The goal is a density of 10.495 g/cm³ for Co2Sn3Pb (Fmm2), give or take 0.030 g/cm³. The question is what pressure gets there. We use PBEsol calculations in GPAW to find out. Runs were possible at a fixed set of settings only. These were 0, 2, 4, 6 and 8 GPa.

The first run is at 6 GPa. It gives 10.817 g/cm³. It is known that pressure raises the density. With the value too high, the search turns to 2 GPa. The result there is 10.489 g/cm³. Done. At 2 GPa, we get 10.489 g/cm³. In total, the search needed two runs.